**Screening crystals that contain gallium for a wanted value of the bulk modulus**

The task is to find, among 9 crystals that contain gallium, one with a bulk modulus of 40 GPa ± 3 GPa. Candidates are calculated one after another with SevenNet-0 in SevenNet. The mean nearest-neighbour distance of each candidate is known from earlier calculations and is listed in the table below.

| candidate | structure | mean nearest-neighbour distance (Å) |
|---|---|---|
| GaIn6N7 | R3m | 2.14 |
| AlGaBAs3 | P3m1 | 2.29 |
| GaIn2Sb2As | P3m1 | 2.70 |
| AlGa2InO6 | Cm | 1.90 |
| GaIn5As2N4 | P31m | 2.22 |
| AlGaO3 | R3m | 1.91 |
| AlGa3In6P10 | C2 | 2.48 |
| GaInAsN | R3m | 2.27 |
| Mg2Sc3GaO8 | R-3m | 2.04 |

Earlier results for crystals that contain gallium show that those with a larger mean nearest-neighbour distance mostly have a lower bulk modulus. This guides the choice of the next candidate.

The first run is for GaIn6N7 and gives 118 GPa. The value is too high. We move to a larger mean nearest-neighbour distance and take GaIn2Sb2As (2.70 Å), which gives 39 GPa. GaIn2Sb2As is the crystal sought, with a value of 39 GPa against a target of 40 GPa, found after two runs.